### Selection of films that contain selenium by ionisation energy

The question was which of 14 films that contain selenium had an ionisation energy of 6.2 eV, within 0.1 eV. It was answered by LDA calculations in CP2K, one candidate after another. Before these calculations, all structures were relaxed with PBE. For each candidate, the band gap from earlier calculations is given here.

```
candidate         crystal structure    film  band gap (eV)
Zn4TeSeS2(010)                   Cm  10.1 Å            1.8
Ti3Se4(0001)                 P6_3/m   5.3 Å            0.2
GaCuSeS(010)                     Cc  11.7 Å            0.9
In2SeS(100)                  Pmn2_1   6.1 Å            0.6
PbSeO3(001)                  P2_1/m   6.4 Å            3.6
KSbSe2(001)                    P2/c   6.3 Å            1.0
Cd5Te3Se2(010)                   Cm   4.6 Å            2.0
GaCuSe2(110)                  I-42d   4.0 Å            1.7
Ge5Te3SeS(010)                   Cm   8.2 Å            0.9
Sc2GeTe3Se(100)                Imm2   5.8 Å            0.9
Sn4PbSe5(100)                I4/mmm   4.3 Å            1.1
ZnCd2SeS2(11-20)               P3m1   8.3 Å            1.5
MgCdSe2(11-20)                 P3m1   6.5 Å            2.0
Cd3SeS2(11-20)                 P3m1   6.4 Å            1.5
```

Candidates were chosen using a trend seen in earlier results for films that contain selenium, where a larger band gap mostly came with a higher ionisation energy. The search started from Cd3SeS2(11-20), which gave 6.0 eV. Being too low, this pointed to a crystal with a larger band gap. The choice was Zn4TeSeS2(010), with 1.8 eV, and it gave 5.7 eV. The result for Zn4TeSeS2(010) moved away from the target, against the rule of thumb, so the band gap was not all that mattered. The search continued. To raise the value, a larger band gap was needed. Cd5Te3Se2(010), with a band gap of 2.0 eV, came next and gave 5.8 eV. This was too low, so a crystal with a larger band gap came next: PbSeO3(001), with a band gap of 3.6 eV. It gave 6.2 eV. This crystal met the target of 6.2 eV and was therefore the one sought.